# Finding the biaxial strain in the (001) plane that gives YScAl2N4 (P2/m) a target volume per atom

At which biaxial strain in the (001) plane does the volume per atom of YScAl2N4 (P2/m) reach 10.07 Å³, within 0.01 Å³? Calculations with LDA in VASP answer this. Only the settings -1.5, -1, -0.5 and 0 % are available for the runs, so the answer has to be one of these.

We start at 0 %. The result is 10.32 Å³.

It is known that stretching a crystal usually gives it more volume. Since the value so far is too high, this points the search toward -1 %, and that setting gives 10.16 Å³.

A linear estimate based on the last two runs gives about -1.56 %. Running at the nearest setting, -1.5 %, yields 10.08 Å³.

Since this value lies within the tolerance, no further run is needed.